Which of 13 crystals of three elements has a bulk modulus of 198 GPa, within 7 GPa? The bulk modulus is determined for one candidate at a time with UPET 0.3.1 using PET-OMAD-S. As a starting point, the mean nearest-neighbour distance of every candidate is available from earlier calculations, and these values are given in the following table.

| candidate | mean nearest-neighbour distance (Å) |
|---|---|
| Li3GaIn (R3m) | 2.7272 |
| Cu5PdSn6 (P-3m1) | 2.5953 |
| Si3Sn3N8 (R3) | 1.8067 |
| AlCuIr (Imma) | 2.4475 |
| KCdSb (P4/nmm) | 3.1401 |
| SrCd2Sb2 (P-3m1) | 2.9553 |
| CdSnSe2 (R-3m) | 2.8655 |
| Rb4IF3 (Pm-3m) | 3.1888 |
| TaNbSb2 (Cm) | 2.7685 |
| SiGe10Sn (Pm) | 2.4490 |
| Zr2TaB6 (R-3m) | 2.0240 |
| CsRb3F4 (Pm-3m) | 2.8563 |
| ScAlCu2 (Heusler) | 2.6530 |

The choice of candidates was guided by earlier results for crystals of three elements, in which a larger mean nearest-neighbour distance is mostly accompanied by a lower bulk modulus. The first calculation, for ScAlCu2, returns 107 GPa. Because the last value is too low, Zr2TaB6 is chosen next for its smaller mean nearest-neighbour distance of 2.0240 Å, yielding 230 GPa. As the result exceeds the target, the search turns to a crystal with a larger mean nearest-neighbour distance, namely AlCuIr (2.4475 Å), and obtains 200 GPa. As this result meets the target within the tolerance, this crystal is the one being looked for, and the search was complete after three runs.